The goal is to find, among 12 crystals of three elements, a crystal whose minimum direct gap is 4.51 eV to within 0.20 eV. The minimum direct gap was computed with HSE06 in the unnamed plane-wave code, candidate by candidate. The structures themselves come from an earlier relaxation with r2SCAN, not with the method used here.

These are the candidates, along with their mean atomic mass, which is already known:

```
candidate         structure  mean atomic mass (u)
LaScO3                P-6m2                  46.4
Ga2In5P7                R3m                  66.5
YNbO4                  C2/m                  41.0
Y2Si2O7                C2/m                  31.5
YIn3O6                   R3                  52.9
GaInO3                  R32                  46.5
BaTiF6                 R-3m                  37.4
Al3Ga2As5               R3m                  59.5
BeHg2S3                Imm2                  84.4
Li3TaO4              Pmn2_1                  33.2
LiTaO3     cubic perovskite                  47.2
LaNiBi         half-Heusler                 135.5
```

For crystals of three elements, earlier results suggest that those with a higher mean atomic mass mostly have a smaller minimum direct gap. That helps narrow down which candidate to try. First up: YNbO4, with a minimum direct gap of 5.44 eV. Too high. Moving to a higher mean atomic mass, the next candidate is YIn3O6 (52.9 u), which gives 3.59 eV. From the last two results, a linear estimate gives a mean atomic mass of about 47.0 u. Of the remaining crystals, LiTaO3 is nearest with 47.2 u. Its result is 4.64 eV. This one meets the target of 4.51 eV, so the search ends here after three runs.